The task is to find the biaxial strain in the (0001) plane at which Ti2AlCuO6 (R3) has a density of 4.922 g/cm³, within 0.007 g/cm³, using PET-MAD-S 1.6 calculations in UPET. Not every setting is open to calculation. Runs can be carried out at -2.25, -1.5, -0.75 and 0 % only.

At -1.5 %, the starting point, the result is 4.874 g/cm³. The result so far is too low, and physics points the way: stretching a crystal usually lowers its density. Moving accordingly to -2.25 % gives 4.918 g/cm³. That meets the target within the tolerance, so no further runs are needed.